Goal: among 15 films that contain palladium, find one with a surface energy of 2.91 J/m² within 0.07 J/m². The surface energy is computed with PBEsol in VASP 6.6.1 for one candidate after another.

From earlier calculations I already have the mean nearest-neighbour distance of every candidate. They are listed here.

| candidate | crystal structure | film | mean nearest-neighbour distance (Å) |
|---|---|---|---|
| TiPdSi2(100) | Pmn2_1 | 9.8 Å | 2.486 |
| NbPd3(100) | I4/mmm | 3.9 Å | 2.603 |
| CoNiPdPt(110) | P4mm | 7.5 Å | 2.520 |
| GdPd3(111) | Cu3Au type | 7.1 Å | 2.828 |
| Ni2Pd(010) | Immm | 8.8 Å | 2.472 |
| PdIrGe2(010) | Pmc2_1 | 6.2 Å | 2.443 |
| NiPdSiGe(010) | Pmc2_1 | 17.8 Å | 2.356 |
| MnPdGe(10-10) | P-62m | 10.2 Å | 2.534 |
| Ag2PdSn(11-20) | P3m1 | 7.7 Å | 2.676 |
| PdSn4(001) | Ccce | 6.4 Å | 2.638 |
| Co6Pd(100) | C2/m | 7.8 Å | 2.355 |
| PdPtTe4(001) | P2_1/c | 13.3 Å | 2.684 |
| Ag3Pd(11-20) | P-6m2 | 8.4 Å | 2.726 |
| Ni5Pd2(100) | C2/m | 4.0 Å | 2.397 |
| AlPd(110) | CsCl type | 8.6 Å | 2.572 |

Earlier results for films that contain palladium show that those with a larger mean nearest-neighbour distance mostly have a lower surface energy. This relation guides the choice among the candidates.

1. The first calculation, for GdPd3(111), gives a surface energy of 1.52 J/m².
2. Below the target, so next comes MnPdGe(10-10), whose mean nearest-neighbour distance is smaller at 2.534 Å. It gives 1.61 J/m².
3. Since the result is below the target, I picked a crystal with a smaller mean nearest-neighbour distance: Co6Pd(100), at 2.355 Å. It gives 2.95 J/m².

That matches the target of 2.91 J/m², and the search ends after three runs.